At which biaxial strain in the (100) plane does the volume per atom of GeS (Pnma) come to 21.80 Å³, within 0.07 Å³? We answered this with rev-vdW-DF2 calculations in VASP. Only 0, +1.2, +2.4 and +3.6 % are available as settings for the runs.

The first run, at 0 %, gives 20.91 Å³. The current result is too low. Because stretching a crystal usually gives it more volume, the search moved to +1.2 %, which gave 21.30 Å³.

The linear estimate is +2.7 %. The nearest setting we can use is +2.4 %. It gives 21.67 Å³. We went further in the same direction, to +3.6 %. This gives 22.04 Å³. The search ended without a setting that meets the tolerance. The results for the neighbouring settings +2.4 % and +3.6 % bracket the target of 21.80 Å³, yet both miss it. +2.4 % comes closest, at 21.67 Å³. A linear fit between the two points crosses the target at about +2.8 %.